This search concerns TiGa3 (I4/mmm). We want the strain along [110] under uniaxial stress at which its volume per atom is 15.803 Å³, within 0.020 Å³. All runs use PET-OMat-S in UPET 0.3.1. Only the settings -3, -2, -1 and 0 % can be used for the runs.

The search starts at 0 %, with a result of 15.904 Å³. The current value is too high. Because stretching a crystal usually gives it more volume, the next setting is −2 %. This run gives 15.693 Å³.

From the last two runs, a straight line points to about −1.0 %. We use −1 %, the nearest available setting. The result is 15.794 Å³. The result is within the tolerance. The search is done.